Question: which of 14 crystals that contain tin has a mean nearest-neighbour distance of 2.59 Å, within 0.03 Å? The mean nearest-neighbour distance is calculated with SevenNet-0 in SevenNet, one candidate at a time. Each candidate is listed with its mean atomic mass, which is already known.

| candidate | structure | mean atomic mass (u) |
|---|---|---|
| SiGeSnPb | P-4m2 | 106.7 |
| TiTaSn2O6 | Fm-3m | 56.2 |
| ZrSn3TeS7 | R3m | 66.6 |
| Co3Sn2Se2 | R-3m | 81.7 |
| ZrTiSn2O8 | I-4 | 42.0 |
| Si6GeSnC6 | R3m | 30.9 |
| Ca2HfSnO6 | Amm2 | 47.3 |
| SnO2 | P3_121 | 50.2 |
| Zn2Sn2SbP3 | C2 | 72.9 |
| ZrSnPb2O6 | I4/m | 72.0 |
| SrTi2SnO6 | P4/mmm | 39.8 |
| SnSe2 | Fd-3m | 92.2 |
| GeSnS2O2 | Cmmm | 47.9 |
| LaSnO | P4/nmm | 91.2 |

Among crystals that contain tin, a higher mean atomic mass mostly goes with a larger mean nearest-neighbour distance, according to earlier results. The choice of the next candidate follows this trend.

1. Starting with Si6GeSnC6 gives 1.95 Å.
2. Too low. Moving to a higher mean atomic mass, Co3Sn2Se2 (81.7 u) is calculated next and gives 2.40 Å.
3. A straight line through the last two results puts the target at a mean atomic mass of about 103.1 u. Of the remaining candidates, SiGeSnPb comes nearest (106.7 u). It gives 2.68 Å.
4. Linear estimate from the last two points: target at a mean atomic mass of about 98.7 u. Closest remaining candidate: SnSe2, at 92.2 u. Result: 2.75 Å.
5. The result for SnSe2 moved away from the target, against the rule of thumb. The mean atomic mass is therefore not all that counts. The search continues. Since the result exceeds the target, the search turns to LaSnO, whose mean atomic mass is lower, at 91.2 u. Its result is 2.61 Å.

With a deviation from 2.59 Å inside the tolerance, this crystal is the one sought.